## Finding the biaxial strain in the (111) plane that sets the Drude plasma energy of Cu3Pt (Cu3Au type)

At which biaxial strain in the (111) plane does the Drude plasma energy of Cu3Pt (Cu3Au type) reach 6.60 eV, within 0.01 eV? Calculations with PBEsol in Quantum ESPRESSO answer this. The choice of setting is limited to -0.75, 0, +0.75 and +1.5 %.

First run: 0 %. Result: 6.63 eV.
The result is too high. To find which way to go, the next run is at +1.5 %. It gives 6.57 eV.
From the last two runs, a straight line puts the target at about +0.75 %. The nearest setting is +0.75 %. There we get 6.60 eV.
This is within the tolerance. The search ends.